We search 13 crystals that contain niobium for one with an effective electron mass of 1.4 mₑ, within 0.1 mₑ. Each candidate is calculated separately with LDA in GPAW 26.7.0. All crystal structures had been relaxed with PBE before these calculations. For each candidate, the band gap is known from earlier calculations:

```
candidate      structure  band gap (eV)
Na2TaNbO6           P4/m          1.829
Li2TaNbO6           P4/m          1.922
TaNbO5              P2/m          2.518
Nb2O5               Pmm2          1.279
Li2NbBiO6            R-3          1.270
HfNb2GeO8             Cm          1.417
Nb2O5               Pbam          2.412
NbGaO4              Cmmm          1.465
Na2TaNbO6             R3          2.642
TaNbH2O6              R3          2.358
TaNbAl2N4O2           P1          2.753
Li4NbBi2SbO12       Imm2          0.460
Li2NbOF5            P3_1          4.060
```

Earlier results show a trend for crystals that contain niobium. A larger band gap usually comes with a larger effective electron mass. We choose candidates with this in mind. The first candidate is HfNb2GeO8. Its effective electron mass comes out as 0.9 mₑ. Below target. NbGaO4 has a larger band gap, 1.465 eV, and gives 0.6 mₑ. This breaks the rule of thumb: NbGaO4 lands further from the target. The band gap is only a rough guide. The search goes on. Since the result is too low, the next candidate has a larger band gap: Na2TaNbO6 (P4/m), at 1.829 eV, giving 0.4 mₑ. For Na2TaNbO6 (P4/m), the value moved away from the target. The band gap does not explain everything, so we keep searching. Since the result is too low, the next candidate has a larger band gap: TaNbH2O6, at 2.358 eV, giving 0.7 mₑ. Too low. Next is TaNbAl2N4O2, whose band gap is larger, at 2.753 eV. The result is 3.0 mₑ. A line through the last two points suggests a band gap of roughly 2.478 eV. Among those left, TaNbO5 is closest at 2.518 eV and gives 1.4 mₑ. That matches 1.4 mₑ. The search ends after six runs.